# Candidates among crystals of space group R3 for a required mean nearest-neighbour distance

Among 15 crystals of space group R3, the one with a mean nearest-neighbour distance of 1.5938 Å, within 0.0300 Å, was sought. The mean nearest-neighbour distance was calculated for one candidate at a time with PET-MAD-S 1.6 in UPET 0.3.1.

Each candidate's mean atomic mass, known beforehand, is shown below.

| candidate | mean atomic mass (u) |
|---|---|
| LuGaO3 | 58.5 |
| AlGaIn2Se6 | 80.0 |
| GaIn3O6 | 51.0 |
| AlB5N6 | 13.8 |
| Cu3AuPd2Sn6 | 109.4 |
| MgCdGeSnO6 | 42.4 |
| Na7Pt4Sb | 88.6 |
| W2MoN3 | 84.3 |
| Ta3MoO6 | 73.5 |
| Au4SnSb | 171.4 |
| Ag3SI | 96.5 |
| Al2GaInS6 | 43.1 |
| Al3Pd4Pb | 89.2 |
| Li2TaNbO6 | 38.4 |
| Cd2GeSnO6 | 51.2 |

For crystals of space group R3, earlier results indicate that the mean nearest-neighbour distance is mostly larger where the mean atomic mass is higher. This was taken into account when the candidates were chosen.

1. First, Cd2GeSnO6 was calculated, yielding a mean nearest-neighbour distance of 1.9798 Å.
2. A crystal with a lower mean atomic mass was needed after this high value, and AlB5N6, at 13.8 u, was calculated, giving 1.5905 Å.

This crystal is thus the one that was looked for, and no further candidates were calculated.